## Pressure as a control of the density in Ca (fcc)

We determine the pressure at which the density of Ca (fcc) reaches 1.640 g/cm³, within 0.030 g/cm³, using PET-OMAD-S calculations in UPET. Calculations are available only at 0, 2, 4 and 8 GPa.

The first run, at 4 GPa, gives 1.960 g/cm³. It is known that pressure raises the density. As the result was too high, the search moved to 2 GPa and obtained 1.813 g/cm³. The linear estimate from the last two runs places the target near -0.4 GPa. We run at 0 GPa, the closest available setting, and obtain 1.643 g/cm³. This value falls within the tolerance, and no further runs are needed.